We want to find the share of Zn replaced by Be at which the longitudinal speed of sound of ZnTe (zinc blende) comes to 4.164 km/s, to within 0.050 km/s, using PBEsol calculations in VASP 6.6.1. Only the settings 0, 25, 50, 75 and 100 % are available for runs.

The search begins at 0 %, with a result of 3.819 km/s. The first run already used the setting at the end of the range, and its value came out too low. Only settings on one side remain, so the next run used 50 %, which gave 4.178 km/s. This lies close enough to the target value of 4.164 km/s, so no further runs are needed. If we interpolate between the runs, the setting for exactly 4.164 km/s comes out near 48.1 %.